## Searching crystals of space group P-3m1 for a target effective hole mass

Calculations with PBE in VASP are run on one candidate at a time to find which of 10 crystals of space group P-3m1 has an effective hole mass of 0.91 mₑ, within 0.05 mₑ.

The following table lists the candidates together with their band gap, which earlier calculations had already provided.

| candidate | band gap (eV) |
|---|---|
| HfSiO4 | 3.92 |
| Mg2GeO4 | 3.33 |
| BaSrMg4Sb4 | 0.87 |
| BaSrMg4Bi4 | 0.40 |
| KTlBr2 | 3.24 |
| La2TeS2 | 1.87 |
| BaSrMg4P4 | 1.18 |
| BaSrMg4As4 | 1.11 |
| NaLiV2O4 | 0.81 |
| CeAg2As2 | 0.39 |

Since earlier results for crystals of space group P-3m1 show that those with a larger band gap mostly also have a larger effective hole mass, the band gap served as a guide in choosing the next candidate. The first candidate is HfSiO4, which gives 1.39 mₑ. That result is too high, so the next candidate is a crystal with a smaller band gap: Mg2GeO4, whose band gap is 3.33 eV. It gives 4.61 mₑ. Contrary to the rule of thumb, Mg2GeO4 took the value further from the target. The band gap evidently does not decide the outcome by itself, and the search goes on. To bring the value down, the search turns to CeAg2As2, which has a smaller band gap of 0.39 eV. Its result is 0.88 mₑ. This crystal is therefore the one the search was looking for, found after three runs.